Runs with PET-OMat-S in UPET 0.3.1 determine the strain along [010] under uniaxial stress at which Si9SnC2 (Cm) has a mean nearest-neighbour distance of 2.0952 Å, within 0.0004 Å. Runs are possible at -3, -2, -1 and 0 % only.

The search begins at -3 %, which yields 2.0894 Å. So far the result is too low, and stretching a crystal usually moves its atoms apart. The next run therefore uses -1 % and yields 2.0955 Å.

This result is close enough to 2.0952 Å, and the search ends after two runs. Interpolation between the runs places exactly 2.0952 Å at about -1.10 %.